The task is to determine the pressure that brings the lattice parameter c of LiYZn6P5 (I4mm) to 30.8240 Å ± 0.0200 Å, by calculations with PBE+D3(BJ) in VASP. No setting other than 0, 0.5, 1 and 1.5 GPa is available for a run.

The first run, at 0 GPa, gives 31.0157 Å. The value so far is too high. Since pressure usually shortens the lattice parameters, the next setting is 0.5 GPa. It gives 30.8340 Å. This is within the tolerance, and the search ends.